Candidates: 8 films with (100) faces. Target work function: 4.722 eV, within 0.060 eV. Method: PBEsol in Quantum ESPRESSO, one candidate at a time. Known values of the mean nearest-neighbour distance, from earlier calculations, are as follows:

| candidate | crystal structure | film | mean nearest-neighbour distance (Å) |
|---|---|---|---|
| CaCoNiP2(100) | I-4m2 | 5.7 Å | 2.312 |
| Ca4SbAsO(100) | I4mm | 11.4 Å | 2.556 |
| Sc3CoC4(100) | Immm | 8.5 Å | 1.828 |
| WMoO4(100) | Cmmm | 13.9 Å | 1.942 |
| WP2(100) | C2/m | 14.8 Å | 2.396 |
| NiAs2(100) | Pnnm | 9.5 Å | 2.284 |
| RuWO4(100) | Cmmm | 10.2 Å | 1.920 |
| VO2(100) | rutile | 6.8 Å | 1.822 |

The choice is guided by earlier results for films with (100) faces. There, a larger mean nearest-neighbour distance usually means a smaller work function. The first candidate is VO2(100). Its work function comes out at 5.688 eV. Too high. NiAs2(100), with a larger mean nearest-neighbour distance of 2.284 Å, comes next. It yields 4.778 eV. This is the crystal sought. The search ends after two runs.